# Finding a crystal with a set electron affinity among films with (110) faces

Out of 12 films with (110) faces, we want the one with an electron affinity of 4.78 eV within 0.08 eV. The electron affinity comes from LDA calculations in GPAW, done candidate by candidate. Keep in mind that the geometries were taken from an r2SCAN relaxation done beforehand. For each candidate, the band gap is known from earlier calculations and is given in the following table.

```
candidate      crystal structure                     film  band gap (eV)
SnSeS(110)                  Imma                    5.3 Å           0.79
SnC(110)             zinc blende         10.8 Å, H-capped           1.63
MgSe(110)            zinc blende                   16.8 Å           2.54
Al3SbAs2(110)                  –  12 Å, Sb at the surface           0.49
CuI(110)             zinc blende                   19.0 Å           1.27
BAs(110)             zinc blende                    6.8 Å           0.41
HgTe(110)            zinc blende                   11.5 Å           0.33
K2SiF6(110)                Fm-3m                    5.7 Å           6.64
GaSb(110)            zinc blende                   13.0 Å           0.36
PbTe(110)              rock salt                   13.7 Å           0.75
SiGe(110)            zinc blende         21.8 Å, H-capped           0.76
HgSe(110)            zinc blende                    6.5 Å           0.61
```

Earlier results tell us that for films with (110) faces, the electron affinity is mostly smaller when the band gap is larger. That guides the choice here.

The first candidate is HgSe(110). Its electron affinity comes out as 4.91 eV. The result is above the target. We move to a larger band gap and pick SnSeS(110) (0.79 eV), which gives 4.80 eV. That meets the target of 4.78 eV within the tolerance, and the search stops here.